This section describes a search for the pressure at which the calculated lattice parameter c of Ru (hcp) equals 4.274 Å within 0.001 Å. All runs used EAM as implemented in LAMMPS 22 Jul 2025. Runs are available at 0, 2, 4, 6 and 8 GPa and at no other settings.

At 2 GPa, the calculated value is 4.282 Å. Given that pressure usually shortens the lattice parameters, and that the value found so far is too high, the search continues at 4 GPa. The result there is 4.278 Å. The last two values, joined by a straight line, point to about 6.0 GPa. Since 6 GPa is the closest available setting, it was used next and gives 4.275 Å. This lies within the tolerance, and the search ends here.